## Which pressure gives CaSe (rock salt) the maximum zone-centre phonon frequency without LO shift we want

The question is at which pressure the maximum zone-centre phonon frequency without LO shift of CaSe (rock salt) reaches 186.6 cm⁻¹, within 1.0 cm⁻¹. I answer it with PET-OMAD-S calculations in UPET 0.3.1. Keep in mind that the setup allows 0, 1, 2 and 4 GPa and nothing else.

Starting at 0 GPa, I get a value of 179.2 cm⁻¹.

A value below the target came from the very first run, which used an extreme setting. Only the settings on the opposite side are left, and 1 GPa is tried next, giving 187.1 cm⁻¹.

This lies within the tolerance, so I stop the search.

By interpolation between the runs, the value would be exactly 186.6 cm⁻¹ at about 0.94 GPa.